A value of the biaxial strain in the (001) plane is sought for which SrO2 (Cmcm) has a minimum direct gap of 3.24 eV, within 0.01 eV. The minimum direct gap is calculated with r2SCAN using the unnamed code. Only the settings -1, 0, +1 and +2 % can be used for runs.

The search is begun at +1 %, where 3.29 eV is found. Too high a value is obtained, and with one run alone the direction cannot be judged. A second run at -1 % gives 3.42 eV. From a straight line through the two latest points, the target is expected at about +1.8 %. A run at +2 %, the nearest possible setting, gives 3.24 eV. Agreement with the target within the tolerance is reached, and the search is closed, three runs having been made.